Search over share of Y replaced by Sc for a specified lattice parameter c of Y2Si2O7 (C2/m)

Target for this series: a lattice parameter c of 4.766 Å for Y2Si2O7 (C2/m), within 0.001 Å, by adjusting the share of Y replaced by Sc. Calculations are done with PET-OMat-S in UPET 0.3.1. Calculations could be carried out only at the following settings: 0, 10, 16.67 and 25 %.

Starting at 16.67 %, the calculation yielded 4.760 Å. As the value is too low and the direction is not yet known, a second point was calculated at 25 %. The result was 4.753 Å.

According to a linear estimate based on the last two runs, the target lies at about 9.5 %. The nearest possible setting is 10 %, and it gave 4.766 Å. The target is reached at 10 %, with 4.766 Å, after three runs.